# FeS (P4/nmm): finding the share of S replaced by Sb that gives a target distance to the site's neighbours

This study searches for the share of S replaced by Sb that brings the distance to the site's neighbours of FeS (P4/nmm) to 2.173 Å, to within 0.020 Å, using rev-vdW-DF2 calculations in VASP 6.6.1. Only the settings 0, 6.25, 12.5 and 25 % were available for the runs.

A first calculation at 12.5 % returns 2.515 Å. To learn which way the value moves, a second run is made at 0 %, since the result so far is too high. This run gives 2.165 Å. Since this falls within the tolerance, the search is finished. By interpolation between the results, a value of exactly 2.173 Å corresponds to about 0.29 %.